# Matching a target density within crystals that contain tungsten

One candidate at a time, revPBE runs in SIESTA look for a crystal among 11 crystals that contain tungsten with a density of 16.6 g/cm³, within 0.4 g/cm³. Each candidate's mean atomic mass is known beforehand and listed below.

| candidate | mean atomic mass (u) |
|---|---|
| NiW (CsCl type) | 121.3 |
| TcW3 (Pm-3n) | 162.1 |
| WO3 (ReO3 type) | 58.0 |
| WO3 (P-42_1m) | 58.0 |
| Ru3WO8 (Cmmm) | 51.3 |
| Li2WGeO6 (P4/m) | 36.6 |
| MgWO4 (P2/c) | 45.4 |
| Li2TiWO6 (P4/m) | 34.2 |
| WMo (CsCl type) | 139.9 |
| WC (WC type) | 97.9 |
| W4MoN5 (Cm) | 90.1 |

Among crystals that contain tungsten, those whose mean atomic mass is higher have mostly shown a higher density in earlier results. The search uses this as a guide.

Starting with Ru3WO8, the calculated density is 7.7 g/cm³. The result is too low. Next comes WMo, whose mean atomic mass is higher (139.9 u). It gives 14.4 g/cm³. To go up, the next choice is TcW3, whose mean atomic mass of 162.1 u is higher. It gives 16.7 g/cm³. The result meets the target of 16.6 g/cm³, which ends the search with this crystal.